A search among crystals that contain aluminium for a wanted Debye temperature

The task is to find, among 15 crystals that contain aluminium, one whose Debye temperature equals 482.4 K within 20.0 K. Calculations with PET-OMAD-S in UPET are done one candidate at a time.

The mean atomic mass requires no new calculation. The table shows it for every candidate.

```
candidate	structure	mean atomic mass (u)
LuZnAlC2	P-4m2	58
AlGaIn2Sb4	P3m1	102
Al2InCu3O6	C2/m	38
Mg5Al3	Amm2	25
Al3InN4	I4/mmm	31
Sc3AlN4	I4/mmm	27
HfAlNi2	Heusler	81
Al2GaInN4	P-42m	37
Al2Ga5In3Sb10	Pm	98
AlGaCu2Te4	I-4	92
Al2InAsN2	I-4m2	45
AlB3As2P2	R3m	34
AlGaBP3	P3m1	33
AlGaPN	P3m1	35
Y2Sc2AlN5	I4/mmm	36
```

The choice is guided by a trend. For crystals that contain aluminium, those with a higher mean atomic mass mostly show a lower Debye temperature.

First, LuZnAlC2 is calculated. Its Debye temperature is 442.2 K. Too low. We move to a lower mean atomic mass and select Al2InAsN2, with 45 u. There the value is 409.1 K. Contrary to the guide, Al2InAsN2 took us further from the target. Evidently the mean atomic mass does not decide everything. We go on. Since the value is too low, we choose Y2Sc2AlN5, which has a lower mean atomic mass of 36 u. The calculation yields 747.7 K. On a linear estimate, the target corresponds to a mean atomic mass of about 43 u. The nearest remaining candidate is Al2InCu3O6, with a mean atomic mass of 38 u. It yields 496.4 K. With this result the target is met. The search ends here.